Search over biaxial strain in the (001) plane for a target volume per atom in SiO2 (Fddd)

We run LAMMPS with BKS at several values of the biaxial strain in the (001) plane until the volume per atom of SiO2 (Fddd) lies within 0.007 Å³ of 13.845 Å³. Runs are possible only at -0.5, 0, +0.5 and +1 %, and the search therefore stays within this set.

Starting at 0 %, we find 13.754 Å³. So far the value is too low. We know that stretching a crystal usually gives it more volume. The next run therefore uses +0.5 % and returns 13.802 Å³. From a linear estimate through the last two points, the target lies at about +0.95 %. At the nearest setting, +1 %, we find 13.848 Å³. This lies within the tolerance, and the search ends after three runs.

The table below lists all runs described above, in the order in which we make them.

```
strain (%),volume per atom (Å³)
0,13.754
0.5,13.802
1,13.848
```